At which pressure does the maximum zone-centre phonon frequency without LO shift of CaPd2 (cubic Laves) come to 307.08 cm⁻¹, within 3.00 cm⁻¹? Calculations with r2SCAN, carried out in VASP, are used to answer this. Runs are possible at 0, 4, 8 and 12 GPa, and at no intermediate or other setting.

Starting at 0 GPa, the calculation gives 250.00 cm⁻¹.

The first run, at the extreme setting, gave a value that was too low, which leaves only one direction open. The run at 8 GPa comes next and yields 289.99 cm⁻¹.

A linear estimate from the last two results places the target at about 11.4 GPa. The closest setting available, 12 GPa, gives 306.93 cm⁻¹.

This lies within the tolerance of the target value, and no further runs are needed.